At which biaxial strain in the (110) plane does the volume per atom of NaBr (rock salt) come to 26.12 Å³, within a tolerance of 0.02 Å³? This is established through calculations with PBEsol using Quantum ESPRESSO. For this purpose, computations are limited to the values -1.5, -1, -0.5 and 0 %.

The search begins at -1.5 %, where the result is 25.64 Å³.
It is known that stretching a crystal usually gives it more volume. As the value at this stage is too low, the search proceeds to -0.5 %, which gives 25.96 Å³.
According to a linear estimate from the last two runs, the target lies at about 0.00 %. The calculation is carried out at 0 %, the nearest available setting, and produces 26.12 Å³.
The target is thereby reached within the tolerance, and the search closes after three runs.